Matching a target band gap within crystals that contain phosphorus

The target is a band gap of 1.6 eV, within 0.1 eV, among 10 crystals that contain phosphorus. We evaluate the candidates singly with r2SCAN in GPAW. The structures come from a prior relaxation with rev-vdW-DF2.

The following table lists the mean atomic mass, known beforehand for every candidate.

```
candidate  structure  mean atomic mass (u)
In2B2PN3        Pmm2                    41
WMoP2Br2       P-6m2                    84
In2PI          P-6m2                    97
FePS3           C2/m                    37
WMoP2I2        P-6m2                    99
NbWP2Br2       P-6m2                    83
Al2PBr         P-6m2                    41
Ga2B2PN3        Pmm2                    29
GaBP2          P-6m2                    36
InPO3            R3m                    39
```

Earlier work on crystals that contain phosphorus shows the band gap mostly falling as the mean atomic mass rises, so candidates with a higher mean atomic mass are expected to have a smaller band gap.

The first candidate is Al2PBr, and its band gap comes out as 0.0 eV.

Too low. The next candidate, Ga2B2PN3, has a lower mean atomic mass (29 u) and yields 1.6 eV.

With this result the search finds its crystal and stops after two runs.